# Finding a crystal with a given work function among films that contain cobalt

One candidate at a time, the work function is calculated with PBE in SIESTA 5.4.2 until one of 8 films that contain cobalt gives 4.09 eV within 0.02 eV. Mean nearest-neighbour distance of each candidate, from earlier calculations:

```
candidate          crystal structure                     film  mean nearest-neighbour distance (Å)
CoNi3Pt2(100)                      –  13 Å, Pt at the surface                                 2.53
ZrCo2Si2(100)                 I4/mmm                    7.4 Å                                 2.36
Ca3Co6Ge2As4(101)                  –  11 Å, Ge at the surface                                 2.42
CoTe2(110)                      Pa-3                    8.9 Å                                 2.53
CrCo(110)                          –   9 Å, Cr at the surface                                 2.42
CoCu2(100)                    I4/mmm                    4.9 Å                                 2.37
CoRu4(10-10)                       –  12 Å, Co at the surface                                 2.59
Co3PdPt2(110)                      –  11 Å, Pd at the surface                                 2.58
```

The choice of candidate relies on earlier results for films that contain cobalt, in which a larger mean nearest-neighbour distance mostly came with a larger work function.

The first candidate, CoNi3Pt2(100), gives 5.12 eV. The result is too high. The next candidate is CoCu2(100), with a smaller mean nearest-neighbour distance of 2.37 Å. It gives 4.09 eV. This crystal meets the target within tolerance, found after two runs. End of search.